Task: set the strain along [100] under uniaxial stress so that the volume per atom of Si3Ge6Sn (Cm) is 23.633 Å³, within 0.020 Å³. Method: MACE-MPA-0. Program: MACE. Only the settings -1.2, 0, +1.2 and +2.4 % can be computed.

Run 1 is at -1.2 %. It gives 23.206 Å³. The value is too low. We know that stretching a crystal usually gives it more volume. So we move to +1.2 %. The result is 23.493 Å³. A linear estimate from the last two runs gives about +2.4 %. The run is made at +2.4 %, the nearest setting. Result: 23.642 Å³. The run at +2.4 % gives 23.642 Å³. This meets the target of 23.633 Å³. Total: three runs.